To find the strain along [100] under uniaxial stress that brings the mean nearest-neighbour distance of AlGaAsN (Pmm2) to 2.128 Å (tolerance 0.001 Å), we ran a series of PET-OMat-S calculations in UPET 0.3.1. Within this study, runs can be made at -0.75, 0, +0.75 and +1.5 % and at no other setting.

We started at 0 %, which gives 2.118 Å. At this stage the result was too low. It is known that stretching a crystal usually moves its atoms apart, so +0.75 % was chosen next, giving 2.122 Å. A straight line through the last two runs reaches the target at about +1.88 %. The nearest available setting, +1.5 %, gives 2.128 Å. Since this result is within the tolerance, no further runs were needed. In total, the search took three runs.

Below, each run discussed in this section is listed in the sequence in which it was made.

| strain (%) | mean nearest-neighbour distance (Å) |
|---|---|
| 0 | 2.118 |
| 0.75 | 2.122 |
| 1.5 | 2.128 |